Finding the biaxial strain in the (110) plane that gives GeO2 (Fd-3m) a chosen in-plane stress

We want the biaxial strain in the (110) plane at which GeO2 (Fd-3m) has an in-plane stress of 3.27 GPa. A deviation of up to 0.30 GPa is acceptable. The calculations use rigid-ion Morse in LAMMPS. Runs are available only at -2, -1, +1 and +2 %.

The starting point is -2 %. There the value is -3.41 GPa. At this point the value is too low. A known fact helps here: more stretching needs more tensile stress. It points the search toward +1 %. The value for +1 % is 1.73 GPa. Fitting a straight line to the last two runs gives about +1.9 %. So the next run is at +2 %. It gives 3.48 GPa. This meets the target within the tolerance. The search took three runs.